In this example, runs with PET-OMAD-S in UPET 0.3.1 are made at different settings of share of Pb replaced by Ba until the linear thermal expansion coefficient at 300 K of PbF2 (fluorite) lies within 0.7 ×10⁻⁶/K of 28.7 ×10⁻⁶/K. Only the settings 0, 25, 75 and 100 % can be computed.

The search starts at 0 %. The result there is 34.6 ×10⁻⁶/K. An extreme setting was used first, and the value it produced is above the target. Because no setting lies further out, the search proceeds inward to 75 %, which gives 20.7 ×10⁻⁶/K. A straight line through the last two runs reaches the target at about 32 %. The nearest available setting is 25 %, which gives 29.1 ×10⁻⁶/K. Since this value is within the tolerance, no further run is needed. In total, the search took three runs.